For TiMoSi4 (Amm2), we look for the strain along [100] under uniaxial stress at which the transverse strain equals 0.807 % within a tolerance of 0.080 %. The answer is found by running PBEsol calculations in VASP at several settings. The settings available for runs are -1.6, -0.8, +0.8 and +1.6 %, and each run uses exactly one of them.

The first run, at +1.6 %, gives -0.897 %. The value so far was too low, and since a crystal that is stretched in one direction usually shrinks across it, the search moved to -0.8 %, which gave 0.406 %.

According to a linear estimate based on the last two runs, the target is reached at about -1.54 %. The nearest available setting is -1.6 %, where the result is 0.772 %. This is within the tolerance of the target, so the search ended here after three runs.